At which biaxial strain in the (100) plane does the density of AlGa2InSb4 (P-4m2) reach 5.303 g/cm³, within 0.005 g/cm³? Calculations with AM05 in SIESTA 5.4.2 answer this. Calculations can be run only at the settings -1.5, -1, -0.5 and 0 %, so the answer has to be taken from among these values.

The first run, at 0 %, gives 5.197 g/cm³.

Here the value is too low, and stretching a crystal usually lowers its density. This points to −0.5 % as the next setting, which yields 5.233 g/cm³.

A straight line through the last two runs reaches the target at about −1.47 %. The nearest available setting is −1.5 %, which gives 5.304 g/cm³.

This is close enough to the target to fall within the tolerance, and the search finishes with three runs.